For ZrTiN2O (Cm), a lattice parameter c of 7.8731 Å is targeted, with a tolerance of 0.0100 Å. The pressure is varied, and each setting is calculated with CHGNet 0.3.0 in the chgnet package. The available runs cover the settings 0, 5, 10 and 20 GPa. No other setting can be run.

At 0 GPa, the result is 8.0863 Å. The last result was too high. The correction follows from the fact that pressure usually shortens the lattice parameters. The next run was made at 5 GPa. This gave 8.0307 Å. The last two runs suggest, by a linear estimate, a setting of about 19.2 GPa. The closest available one is 20 GPa. It gives 7.8780 Å. This value is within the tolerance. The search ends after three runs.